## The minimum direct gap of Li8HfO6 (R-3) as a function of biaxial strain in the (0001) plane

Using VASP with PBE, we search for the biaxial strain in the (0001) plane giving Li8HfO6 (R-3) a minimum direct gap of 5.41 eV, within 0.02 eV. The available settings are -1, 0, +1 and +2 %, and runs are limited to these.

The first run, at -1 %, gives 5.68 eV.
Since the opening run used a limiting setting and its value was too high, only one side is left to try. Running 0 % next gives 5.56 eV.
Linearly, the last two runs point to about +1.2 %. Running at +1 %, the nearest available, yields 5.42 eV.
This lies within the tolerance of the target, so the search ends after three runs.